This section searches for the pressure that brings the lattice parameter a of Be4I5Br3 (P1) to 6.800 Å, within 0.010 Å. All runs use r2SCAN+D3(BJ) in VASP. Only the settings 0, 0.5, 1 and 1.5 GPa are open to us for calculations.

The search starts at 0 GPa, where the result is 6.921 Å.

So far the result is too high. We know that pressure usually shortens the lattice parameters. This points to 0.5 GPa, which yields 6.805 Å. Since the value is within the tolerance, the search ends.